## Finding a given density among crystals of space group Cm

Which of 11 crystals of space group Cm has a density of 4.6 g/cm³, within 0.1 g/cm³? The density is calculated with LDA in CP2K 2026.2, one candidate at a time.

Already known for all candidates is the mean atomic mass, listed here:

```
candidate,mean atomic mass (u)
Ag2PS4N,48.6
Sb3AsTe5Se,115.7
Sb6C5O5,54.4
BiSb3Te2Se4,114.5
BiSbS3,85.4
GaInAsP,72.6
Ge5Te2Se2S,80.8
AlGa2In3P6,58.1
SiSnC,52.9
Si5GeC4,26.1
AlGaIn3AsP4,64.0
```

Among crystals of space group Cm, those with a higher mean atomic mass mostly have a higher density. We use this trend to choose the next candidate.

First comes GaInAsP. The calculated density is 5.1 g/cm³. This is too high. The next candidate should have a lower mean atomic mass. AlGa2In3P6, at 58.1 u, gives 4.3 g/cm³. By a linear estimate, the target corresponds to a mean atomic mass of about 63.5 u. Among those left, AlGaIn3AsP4 (64.0 u) is closest. The calculation gives 4.6 g/cm³. This crystal meets the target. No further candidates are needed.